Target: a bulk modulus of 100.9 GPa within 3.0 GPa, among 13 crystals that contain cadmium. Each candidate is calculated in turn with PET-OMat-S in UPET 0.3.1.

Earlier calculations give the following values of mean nearest-neighbour distance for the candidates:

| candidate | structure | mean nearest-neighbour distance (Å) |
|---|---|---|
| ZnCd3Se4 | P-43m | 2.575 |
| LiY3Cd2Pd2 | R-3m | 2.889 |
| CdHgTeS | P2 | 2.639 |
| ZnCdO2 | R3m | 2.049 |
| Mg3MnZnCdO6 | Cm | 2.018 |
| Zn2Cd2TeSeS2 | Amm2 | 2.494 |
| MgCd2Te3 | I-4m2 | 2.844 |
| Zn2CdHgS4 | P1 | 2.414 |
| Zn3Cd2CuO6 | P3m1 | 2.029 |
| Cd3Ni | Cu3Au type | 2.953 |
| CdHgSeS | Pmm2 | 2.616 |
| Mg2Cd2HgS5 | P3m1 | 2.519 |
| Mn2Cd4Se3S3 | P3m1 | 2.538 |

Among crystals that contain cadmium, those with a larger mean nearest-neighbour distance have mostly had a lower bulk modulus in earlier results, and the choice of candidates follows this.

The search starts with Cd3Ni, whose bulk modulus comes out as 90.9 GPa.

Too low. Next is MgCd2Te3, whose mean nearest-neighbour distance is smaller at 2.844 Å, giving 34.7 GPa.

The result for MgCd2Te3 goes the wrong way, showing that mean nearest-neighbour distance is not all that counts. The search continues. Since the value is too low, the search moves to a smaller mean nearest-neighbour distance: Zn3Cd2CuO6 (2.029 Å), giving 110.3 GPa.

A straight line through the last two points calls for a mean nearest-neighbour distance of about 2.130 Å. ZnCdO2, whose mean nearest-neighbour distance is 2.049 Å, comes nearest and gives 102.4 GPa.

This crystal meets the target 100.9 GPa within the tolerance and ends the search after four runs.